### Finding the biaxial strain in the (001) plane that gives Ba2TiSi2O8 (P4bm) a chosen minimum direct gap

At what biaxial strain in the (001) plane does the minimum direct gap of Ba2TiSi2O8 (P4bm) come to 3.280 eV, give or take 0.030 eV? This search answers the question with PBE calculations run in VASP. Runs are available at 0, +1.5, +3 and +4.5 % and at no other settings.

The search opens with a run at 0 %, which gives 3.908 eV. With the first run at a limit of the range and its value too high, the remaining choices all lie on one side. The run at +1.5 % yields 3.764 eV. The last step went the right way but not far enough, so the next run is at +3 %, further on. It gives 3.538 eV. From the last two results, a linear estimate places the target at roughly +4.7 %. The run at +4.5 %, the nearest available setting, yields 3.296 eV. With this result inside the tolerance, we stop after four runs.